### Search over share of Zn replaced by Cd for a target lattice parameter c in ZnTe (wurtzite)

Sought here is the share of Zn replaced by Cd at which ZnTe (wurtzite) attains a lattice parameter c of 7.366 Å, within 0.020 Å, as calculated with PBEsol in Quantum ESPRESSO 7.5. At present, runs can be set up at 0, 16.7, 66.7, 83.3 and 100 % only.

With the first setting, 100 %, the value is 7.531 Å.

Because the opening run already used the outermost setting and came out too high, the search could move in one direction only. The next run used 66.7 %, with the result 7.356 Å.

That is close enough to 7.366 Å, so the search stops after two runs.